### Tuning the band gap of C (P6_3/mmc) by adjusting the strain along [0001] under uniaxial stress

We want to find the strain along [0001] under uniaxial stress at which C (P6_3/mmc) has a band gap of 6.759 eV, allowing a tolerance of 0.008 eV. The calculations use B3PW91 in PySCF. The geometries were taken from an earlier relaxation with PBEsol. We were able to run the calculations at -0.8, 0, +0.8 and +1.6 %, and at no other settings.

The initial setting is -0.8 %, and it gives 6.605 eV. Since the value from the first run is too low and that run already used the end of the range, every remaining candidate lies on one side. The next candidate, 0 %, gives 6.668 eV. Based on a linear estimate through the last two runs, the target should lie at about +1.16 %. At +0.8 %, the nearest available setting, the result is 6.719 eV. A straight line through the last two runs reaches the target at about +1.43 %. The nearest available setting is +1.6 %, which gives 6.757 eV. The search is therefore complete after four runs.